### Crystals of 5 elements screened by formation energy

Task: among 11 crystals of 5 elements, find one with a formation energy of −0.83 eV/atom (tolerance 0.10 eV/atom). Method: PBEsol, in SIESTA 5.4.2, one candidate per run. Each candidate, with its mean atomic mass, which is already known:

| candidate | structure | mean atomic mass (u) |
|---|---|---|
| NaLi3ScNbN4 | Pm | 23.8 |
| CoNiPd2Si2Ge2 | Pm | 66.5 |
| TaNbSbAs2P | Cm | 96.1 |
| MgSc2ZnAl2O8 | Imm2 | 25.8 |
| Al2Ga3Sb2As2P | Cm | 68.7 |
| Na3LiScNbN4 | Pm | 27.0 |
| TiNbAl4CuRu | Pmm2 | 51.7 |
| Sc2AlGaSiO8 | Cm | 26.4 |
| SrCaScReO6 | F-43m | 45.5 |
| HfTiVMoO8 | P2 | 41.8 |
| La4Cu2AgHgSb8 | I-42m | 122.8 |

Earlier results for crystals of 5 elements show that those with a higher mean atomic mass mostly have a higher formation energy. This guides the choice among the candidates.

First candidate: NaLi3ScNbN4, with a formation energy of −1.11 eV/atom. Since the last result is too low, the next candidate has a higher mean atomic mass: Na3LiScNbN4, at 27.0 u, giving −0.89 eV/atom. The result matches the target −0.83 eV/atom, so this is the crystal looked for. The search stops after two runs.